The pressure giving a Poisson's ratio of 0.325 ± 0.001 for HfO2 (P4_2/nmc) is sought. Runs are made with r2SCAN in VASP 6.6.1. No settings other than 0, 2.5, 5 and 7.5 GPa can be run.

The search begins at 0 GPa, which gives 0.350. With the first value too high and the first setting already at the edge of the range, all remaining candidates lie on one side. The run at 2.5 GPa followed, giving 0.337. The last two runs, joined by a straight line, put the target near 4.8 GPa. At 5 GPa, the nearest available setting, 0.329 is obtained. The value moved toward the target without reaching it. At 7.5 GPa, further along, 0.325 is obtained. The value is within the tolerance, and the search was stopped here, after four runs.